## Finding a crystal with a chosen volume per atom among crystals that contain tellurium

The goal is to find which of 9 crystals that contain tellurium has a volume per atom of 27.184 Å³, within 0.300 Å³. The volume per atom is calculated with PET-OMAD-S in UPET, one candidate at a time.

The mean atomic mass does not need to be calculated. The table lists it for every candidate.

| candidate | structure | mean atomic mass (u) |
|---|---|---|
| Na5AgTe3 | P-62m | 67.3 |
| ScGeSbTe4 | I-4m2 | 107.1 |
| NaGaTeSe | P4/mmm | 74.8 |
| Pb4Te3Se | Pm-3m | 161.3 |
| Ga2CdTe4 | I-4 | 108.9 |
| AlAgTe2 | I-42d | 97.5 |
| Li2YSbTe2Se2 | P2/m | 79.7 |
| Na2Cu2TeSe | P4mm | 63.3 |
| Te5Se3 | I4/mmm | 109.4 |

The choice of candidate follows earlier results. For crystals that contain tellurium, the mean atomic mass and the volume per atom mostly rise together.

1. For the first run, I chose Na2Cu2TeSe. Its calculated volume per atom is 20.298 Å³.
2. Since the value is too low, the search moves to a higher mean atomic mass. The next candidate is Te5Se3, with 109.4 u. It gives 27.392 Å³.

The result lies within the tolerance. This crystal is the answer, found after two runs.